# Finding the strain along [110] under uniaxial stress that gives MgHg4S5 (I-4) a chosen uniaxial stress

Which strain along [110] under uniaxial stress yields a uniaxial stress of 0.6 GPa (within 0.1 GPa) for MgHg4S5 (I-4)? We answer with PET-MAD-S 1.6+D3(BJ) calculations in UPET. Runs are possible at -3, -1.5, +1.5 and +3 %, and at no other setting.

The first run, at -1.5 %, gives -0.4 GPa.

We know that more stretching needs more tensile stress. With the current value too low, this points to +1.5 %, which yields 0.4 GPa.

The direction is right, the step too small. At +3 %, further on, we obtain 0.9 GPa.

The target 0.6 GPa lies between the results for +1.5 % and +3 %, which are neighbouring settings, but neither result falls within the tolerance. The closest is +1.5 %, with 0.4 GPa. A straight line between the two results reaches the target at about +2.1 %.